**Search among crystals of space group Amm2 for a given volume per atom**

The task is to find which of 10 crystals of space group Amm2 has a volume per atom of 11.350 Å³, within 0.500 Å³. Single-candidate runs with PBE in Quantum ESPRESSO 7.5 are used. The mean atomic mass of each candidate is already known:

\begin{tabular}{lr}
\hline
candidate & mean atomic mass (u) \\
\hline
ZrTiSi4 & 41.91 \\
NaLiHf4Cu2Se10 & 92.26 \\
TiTaAl4 & 56.12 \\
SiGe4Sn3 & 84.34 \\
Sr2HfTiO6 & 49.76 \\
ScZr2Ru3P3 & 69.28 \\
ZrSiGe2O6 & 36.06 \\
CoNi2Cu3P3 & 51.10 \\
W2Si3Ge & 87.43 \\
Zr3SiO8 & 35.81 \\
\hline
\end{tabular}

The selection uses a trend seen in earlier results for crystals of space group Amm2: a higher mean atomic mass mostly comes with a larger volume per atom.

The search begins with ScZr2Ru3P3, for which the calculated volume per atom is 15.249 Å³. Since the result exceeds the target, the search turns to TiTaAl4, whose mean atomic mass is lower, at 56.12 u. Its result is 16.329 Å³. The rule fails for TiTaAl4, whose result is further from the target. The mean atomic mass is not all that counts. Since the result exceeds the target, the search turns to ZrSiGe2O6, whose mean atomic mass is lower, at 36.06 u. Its result is 13.188 Å³. Too high. Moving to a lower mean atomic mass, Zr3SiO8 (35.81 u) is calculated next and gives 11.251 Å³. This crystal satisfies the tolerance for the target value 11.350 Å³, which ends the search after four runs.